The goal is the strain along [11-20] under uniaxial stress at which Cs4NbInBr12 (R-3m) has a volume per atom of 40.21 Å³, to within 0.03 Å³. Each run uses PBE in VASP. The choice of setting is limited to -0.8, 0, +0.8 and +1.6 %.

A first calculation at 0 % gives 40.27 Å³. So far the result is too high. We know that stretching a crystal usually gives it more volume. That points to -0.8 %, which gives 40.13 Å³. No setting meets the target of 40.21 Å³. The neighbouring settings -0.8 % and 0 % bracket it, but neither result is within the tolerance. The closer one is 0 %, with 40.27 Å³. A straight line between the two results reaches 40.21 Å³ at about -0.34 %.